# A search over the share of S replaced by I for a wanted lattice parameter a of Cu2ZnSnS4 (I-4)

At which share of S replaced by I does the lattice parameter a of Cu2ZnSnS4 (I-4) reach 5.46 Å, within 0.01 Å? This is answered by calculations with r2SCAN in the unnamed code. Calculations are available only at the following settings: 0, 6.25, 12.5 and 25 %.

A first calculation at 12.5 % returns 5.52 Å. This is too high. One run does not show which way to move, so a second run is made at 6.25 %. It gives 5.46 Å. With this the target of 5.46 Å is met within the tolerance, and the search is complete.